# Strain along [010] under uniaxial stress and the mean nearest-neighbour distance of FeCo2NiB4 (Pm)

At which strain along [010] under uniaxial stress does the mean nearest-neighbour distance of FeCo2NiB4 (Pm) come to 1.9468 Å, within a tolerance of 0.0005 Å? This is established through calculations with PBEsol using CP2K. The set of permitted settings comprises -1, 0, +1 and +2 % and nothing beyond these.

The search begins at 0 %, where the result is 1.9496 Å.

The result so far is too high. The relation that stretching a crystal usually moves its atoms apart determines the side on which the search continues, and the calculation at -1 % yields 1.9466 Å.

The value falls within the accepted tolerance, which brings the search to an end after two runs.